We look for the biaxial strain in the (001) plane that brings the volume per atom of Zr3HfO8 (P-4m2) to 11.78 Å³. A deviation of 0.03 Å³ is allowed. The method is SevenNet-0, in SevenNet 0.13.0. We can run the calculation at -1.5, -0.75, 0, +0.75 and +1.5 % only.

Start at −1.5 %. The result is 11.36 Å³. So far the value is too low. Since stretching a crystal usually gives it more volume, we move to −0.75 %. The result is 11.49 Å³. A linear estimate from the last two runs gives about +0.92 %. The closest setting we can use is +0.75 %. The result is 11.76 Å³. The value lies within the tolerance, so we stop.

The table below lists all runs in the order in which they were made.

```
strain (%)  volume per atom (Å³)
−1.5                       11.36
−0.75                      11.49
0.75                       11.76
```